Share of Ti replaced by Hf needed for a given lattice parameter c in Y4Ti3SnO14 (R-3m)

Which share of Ti replaced by Hf gives Y4Ti3SnO14 (R-3m) a lattice parameter c of 17.66 Å, to within 0.02 Å? PBEsol runs in GPAW settle this. Only the settings 0, 33.3, 66.7 and 100 % are available for runs.

The first run, at 100 %, gives 17.98 Å.
An extreme setting was tried first, and its value is too high. The search therefore moves to the remaining side, starting with 66.7 %, which yields 17.81 Å.
The last two runs give a linear estimate of about 37 %. At 33.3 %, the nearest available setting, the result is 17.66 Å.
This lies within the tolerance of the target, so no further run is needed. Total: three runs.